Searching crystals that contain nickel for a target maximum zone-centre phonon frequency without LO shift

Among 12 crystals that contain nickel, which one comes to a maximum zone-centre phonon frequency without LO shift of 193 cm⁻¹, within 7 cm⁻¹? To find out, PBEsol calculations are run in VASP, one crystal at a time.

We already have the mean atomic mass for all candidates, as listed here.

```
candidate     structure  mean atomic mass (u)
NiPd          CsCl type                  82.6
InNi2Ge         Heusler                  76.2
HfNiSn     half-Heusler                 118.6
InNi2AuBi          P3m1                 127.6
AlNiRu2           F-43m                  72.0
Ni2AuSn            Cmcm                 108.3
Ga2Ni             P-3m1                  66.0
SrNi2Ge2         I4/mmm                  70.1
MgNiBi     half-Heusler                  97.3
FeCoNiPd           Pmmm                  70.0
NbNi2Si2         I4/mmm                  53.3
Al3Ni2Ru         P4/mmm                  49.9
```

To choose among the candidates, we use what earlier results show for crystals that contain nickel: a higher mean atomic mass mostly comes with a lower maximum zone-centre phonon frequency without LO shift. For MgNiBi, the first candidate, the result is 231 cm⁻¹. Since the value lies above the target, we take Ni2AuSn, whose mean atomic mass is higher at 108.3 u. Its result is 233 cm⁻¹. The result for Ni2AuSn moved away from the target, against the rule of thumb. So mean atomic mass alone does not settle it, and the search goes on. Since the value lies above the target, we take HfNiSn, whose mean atomic mass is higher at 118.6 u. Its result is 230 cm⁻¹. Too high, so a higher mean atomic mass is wanted next. InNi2AuBi, with 127.6 u, gives 196 cm⁻¹. That matches the target 193 cm⁻¹ within the tolerance, and the search ends after four runs.